Our aim is a mean nearest-neighbour distance of 2.506 Å for Sn4Se3S5 (Cm), within 0.008 Å. The setting to vary is the share of Sn replaced by Ge, and each run is a PBEsol calculation in SIESTA 5.4.2. Runs can be done at 0, 25, 50, 75 and 100 %, but not at any setting in between or beyond.

At 25 %, the first result is 2.549 Å.

That is too high, and one run does not show which way to go, so a second run is made at 0 %. It gives 2.628 Å.

From a straight line through the two latest results, the target should be reached at about 39 %. Running at 50 %, the nearest option, gives 2.509 Å.

That is close enough to the target of 2.506 Å, so the search ends after three runs.